This search finds the pressure for which the lattice parameter c of CoCuAu2 (C2/m) equals 4.8400 Å within 0.0060 Å. Calculations: PBEsol, VASP 6.6.1. We can only run the calculations at 0, 3, 6 and 12 GPa.

First run: 12 GPa, giving 4.7903 Å. The value so far is too low. Since pressure usually shortens the lattice parameters, the next setting is 3 GPa. It gives 4.8702 Å.

From the last two runs, a straight line hits the target at roughly 6.4 GPa. At 6 GPa, the closest setting, the result is 4.8414 Å. The value is close enough. The search ends after three runs.

The table below lists all runs in the order they were made.

| pressure (GPa) | c (Å) |
|---|---|
| 12 | 4.7903 |
| 3 | 4.8702 |
| 6 | 4.8414 |